Search over biaxial strain in the (0001) plane for the band gap of AlGaSeS (P3m1)

Task: find the biaxial strain in the (0001) plane at which the band gap of AlGaSeS (P3m1) reaches 1.31 eV, within 0.01 eV. Calculations with PBE+D3(BJ) in VASP 6.6.1. Runs are available only at -1.2, 0, +1.2 and +2.4 %.

The first calculation, at 0 %, gives 1.24 eV. Value too low. Probe at +1.2 % to find the direction: 1.17 eV.

Estimate by straight line: -1.2 %. Next run at -1.2 %: 1.31 eV. The result is close enough to 1.31 eV. Search ends.